At which pressure does the band gap of ZnSe (wurtzite) come to 3.03 eV, within 0.01 eV? This is determined from mBJ calculations carried out in VASP 6.6.1. All values refer to crystal structures that had been relaxed with PBEsol in an earlier step. Calculations can be carried out only at 0, 0.5, 1 and 2 GPa.

The first run, at 0 GPa, gives 2.92 eV. The search began at an extreme of the available settings. The value obtained there was too low, which leaves only settings on one side. Of these, 1 GPa is taken next and gives 2.97 eV. Linear estimation from the last two results places the target near 2.20 GPa. The closest setting available is 2 GPa, where the value is 3.03 eV. Since this is within the tolerance, the search terminates here, having required three runs.

The following table collects all runs described above, in chronological order.

```
pressure (GPa),band gap (eV)
0,2.92
1,2.97
2,3.03
```